Here we search for the biaxial strain in the (0001) plane that brings the band gap of Sc2GaInO6 (R3) to 4.530 eV within 0.008 eV, using HSE06 in VASP. Keep in mind that the structures were not relaxed with the same method: the relaxation was done with PBE. Keep in mind that runs are possible only at 0, +0.5, +1 and +1.5 %.

We start at 0 % and obtain 4.629 eV.

The first run used a setting at one end of the range, and its value came out too high. That leaves only settings on one side, so the next run uses +1 %, which gives 4.530 eV.

The target is met at +1 %, where the result is 4.530 eV. In all we needed two runs.